From a set of 13 films that contain oxygen, a crystal with an ionisation energy of 4.6 eV, within 0.1 eV, is to be found. For this, WC calculations in SIESTA are carried out on one candidate after another. All calculations used structures that had previously been relaxed with PBE.

The band gap of each candidate is known from earlier calculations and is listed below.

\begin{tabular}{lrrr}
\hline
candidate & crystal structure & film & band gap (eV) \\
\hline
Y2Si2SO6(110) & – & 11 Å, S at the surface & 4.2 \\
Ge2N2O(010) & Cmc2\_1 & 5.8 Å & 1.4 \\
In2WO6(001) & P4\_2/mnm & 19.3 Å & 1.1 \\
SrCuO2(001) & Cmcm & 8.0 Å & 0.5 \\
KCaCO3F(11-20) & P-6m2 & 5.2 Å & 4.4 \\
ZrO2(100) & P4\_2/nmc & 9.1 Å & 2.8 \\
AlInCu2O4(010) & C2/m & 7.7 Å & 0.3 \\
Sc2O3(10-11) & R-3c & 8.9 Å & 3.5 \\
NaNbO3(10-11) & R-3 & 17.9 Å & 3.8 \\
SiGeO4(010) & Pc & 7.1 Å & 3.1 \\
Sr2TiSnO6(100) & I4/m & 11.3 Å & 2.6 \\
HfTiO4(010) & P2\_1/m & 5.5 Å & 3.6 \\
Mg2ZnO3(001) & Immm & 9.1 Å & 1.5 \\
\hline
\end{tabular}

The choice of the next candidate is guided by earlier results for films that contain oxygen, in which a larger band gap is mostly accompanied by a higher ionisation energy.

The search starts with ZrO2(100), for which the calculation gives 5.0 eV. The result lies above the target. Moving to a smaller band gap, the next candidate is Sr2TiSnO6(100) (2.6 eV), which gives 6.1 eV. The result for Sr2TiSnO6(100) moved away from the target, contrary to the rule of thumb, which shows that the band gap is not the only factor. The search continues. Since the value exceeds the target, the next candidate should have a smaller band gap. The calculation for In2WO6(001), whose band gap is 1.1 eV, gives 4.6 eV. This satisfies the tolerance, so the crystal is the one sought. The search required three runs in total.